Matching a desired minimum direct gap within a set of crystals of space group Cm

We wish to identify which of 10 crystals of space group Cm comes within 0.1 eV of a minimum direct gap of 3.0 eV. Each candidate is calculated separately in SIESTA 5.4.2 with revPBE. It should be mentioned that the crystal structures were taken from an earlier relaxation with PBE. We already know the mean atomic mass of all candidates. It is listed below.

```json
[
  {"candidate": "Zn2Al3GaO8", "mean atomic mass (u)": 29.2},
  {"candidate": "B6PN5", "mean atomic mass (u)": 13.8},
  {"candidate": "Y2ScBN4", "mean atomic mass (u)": 36.2},
  {"candidate": "AlGaInN3", "mean atomic mass (u)": 42.3},
  {"candidate": "Y2InBN4", "mean atomic mass (u)": 44.9},
  {"candidate": "ZrTi3O8", "mean atomic mass (u)": 30.2},
  {"candidate": "Y2AlBN4", "mean atomic mass (u)": 34.0},
  {"candidate": "Ga3AlN4", "mean atomic mass (u)": 36.5},
  {"candidate": "ScZn2Al3O8", "mean atomic mass (u)": 27.5},
  {"candidate": "Zn2Al3InO8", "mean atomic mass (u)": 32.5}
]
```

To choose among the candidates, we can draw on earlier results for crystals of space group Cm. In these, crystals with a higher mean atomic mass mostly have a smaller minimum direct gap.

For the first run we choose Zn2Al3GaO8, and obtain 2.4 eV.

Since the value is too low, the next candidate should have a lower mean atomic mass. We take ScZn2Al3O8 (27.5 u) and find 3.0 eV.

This is the crystal we were looking for, and the search ends here after two runs.